For H5C9Cl (P-1), the pressure is sought at which the density equals 1.77 g/cm³ to within 0.02 g/cm³. The calculations employ r2SCAN+D3(BJ) and were run in the unnamed plane-wave code. The runs are restricted to 0, 2, 4 and 6 GPa, and no other settings are available.

The initial run was made at 0 GPa and produced 1.60 g/cm³. It is established that pressure raises the density. Given that the value so far is too low, the next setting to examine is 4 GPa, and its result is 1.88 g/cm³. A straight line through the last two runs reaches the target at about 2.4 GPa. The nearest available setting is 2 GPa, which gave 1.78 g/cm³. This lies within the tolerance of the target, and the search is concluded after three runs.